Finding the strain along [1-100] under uniaxial stress that gives SiGe3 (P-6m2) a target minimum direct gap

We search for the strain along [1-100] under uniaxial stress that brings the minimum direct gap of SiGe3 (P-6m2) to 1.24 eV ± 0.01 eV. All runs use B3PW91 in PySCF. Before these calculations, all structures had been relaxed with PBEsol. Only the settings -1, 0, +1 and +2 % can be used.

At 0 %, the first run gives 1.37 eV. The value is above the target. To find the direction, we run at +2 % and get 1.12 eV. Drawing a straight line through the last two results gives about +1.0 %. At +1 %, the nearest setting, the result is 1.24 eV. This value is within the tolerance of the target. The search took three runs in total.